Which of 17 crystals that contain scandium has a density of 8.60 g/cm³, within 0.20 g/cm³? Candidates are calculated one by one with PBE in GPAW 26.7.0.

Mean atomic mass, already available, per candidate:

| candidate | mean atomic mass (u) |
|---|---|
| YSc2N3 (C2/m) | 36.8 |
| ScIr3 (Cu3Au type) | 155.4 |
| ScPb2BiO6 (P4/mmm) | 76.4 |
| Sc3In (Cu3Au type) | 62.4 |
| Sc2AlN3 (I4/mmm) | 26.5 |
| Y4MgScOs2 (R-3m) | 100.7 |
| ScV (CsCl type) | 47.9 |
| ScSe (rock salt) | 62.0 |
| NaScTeS (R3m) | 56.9 |
| ScVB4 (Pmmm) | 23.2 |
| ScTaS2 (P-6m2) | 72.5 |
| Na2ScTe2F (Cmmm) | 60.9 |
| Sc2AlInO6 (R3) | 32.8 |
| Sc2AlCu (P4/mmm) | 45.1 |
| KMg2ScF8 (Cm) | 23.7 |
| YSc2Sb3 (Immm) | 90.7 |
| ScNbS3 (R-3) | 46.8 |

For crystals that contain scandium, a higher mean atomic mass has mostly gone with a higher density in earlier results. That trend steers the selection.

First candidate: Sc2AlInO6. Density: 4.78 g/cm³.

Result too low. Next candidate ScPb2BiO6, mean atomic mass 76.4 u, higher than before. Result 8.67 g/cm³.

That matches the target of 8.60 g/cm³, so this crystal is the answer. Search closed after two runs.